**Which biaxial strain in the (11-20) plane gives ZnS (wurtzite) the wanted mean nearest-neighbour distance**

The task is to find the biaxial strain in the (11-20) plane at which ZnS (wurtzite) has a mean nearest-neighbour distance of 2.3029 Å, to within 0.0020 Å. The calculations use PBEsol in GPAW 26.7.0. The calculations can be set up for the following settings and no others: -3, -1.5, 0, +1.5 and +3 %.

Starting at 0 % gives 2.3184 Å. The value so far is too high. Since stretching a crystal usually moves its atoms apart, the next run uses -1.5 %. It gives 2.3024 Å. This falls within the tolerance. The search is complete after two runs. Interpolated between the runs, 2.3029 Å corresponds to about -1.45 %.